The volume per atom should be 13.8 Å³, within 0.8 Å³. Candidates: 14 crystals of four elements, calculated in turn with r2SCAN in VASP. The mean atomic mass is already known for every candidate:

| candidate | structure | mean atomic mass (u) |
|---|---|---|
| Hf3Nb2C2N3 | Imm2 | 79 |
| Ca2WTeO8 | I-4 | 43 |
| HfTiMo2Si4 | Pm | 66 |
| AlInSb2N4 | P-4m2 | 55 |
| GaInSbAs | P3m1 | 95 |
| Cs2Sr2BrCl5 | I4/mmm | 70 |
| Zn2SiSnO6 | R3 | 37 |
| Mn5HgSe2S4 | P3m1 | 63 |
| BaHf2SnO6 | P4/mmm | 71 |
| TiVW2Se8 | Cmm2 | 92 |
| Zr2Ag2Si3Ge | P-4m2 | 69 |
| Mn2FeNiO6 | R3 | 32 |
| Na2PC2N | Pmm2 | 19 |
| Cd4Te2SeS | P-42m | 102 |

Earlier results for crystals of four elements show that those with a higher mean atomic mass mostly have a larger volume per atom. This guides the choice of the next candidate. Starting with Cd4Te2SeS: 31.0 Å³. Too high, so a crystal with a lower mean atomic mass is next: AlInSb2N4 (mean atomic mass 55 u). It gives 15.5 Å³. A straight line through the last two results puts the target at a mean atomic mass of about 50 u. Nearest remaining: Ca2WTeO8 (43 u), which gives 13.1 Å³. That is within the tolerance around the target of 13.8 Å³, so this crystal is the answer. The search took three runs.